The question: which of 9 crystals of space group Pm-3m has a density of 6.67 g/cm³, within 0.30 g/cm³? The density is calculated with PBEsol in VASP 6.6.1, for one candidate at a time.

The mean atomic mass is already known for every candidate. It is listed below.

```json
[
  {"candidate": "Zn3SnO", "mean atomic mass (u)": 66.17},
  {"candidate": "Pb", "mean atomic mass (u)": 207.20},
  {"candidate": "In3HSe", "mean atomic mass (u)": 84.89},
  {"candidate": "Yb", "mean atomic mass (u)": 173.05},
  {"candidate": "Li3BrO", "mean atomic mass (u)": 23.34},
  {"candidate": "Li3ClO", "mean atomic mass (u)": 14.45},
  {"candidate": "La", "mean atomic mass (u)": 138.91},
  {"candidate": "Ta4C3", "mean atomic mass (u)": 108.55},
  {"candidate": "Mn3SnH", "mean atomic mass (u)": 56.91}
]
```

For crystals of space group Pm-3m, earlier results link mean atomic mass and density. Where the mean atomic mass is higher, the density is mostly higher too. That steers the search. We begin with Pb. It gives 10.68 g/cm³. The result is above the target. We move to La, with a lower mean atomic mass of 138.91 u. Its result is 6.84 g/cm³. That matches 6.67 g/cm³. The search ends after two runs.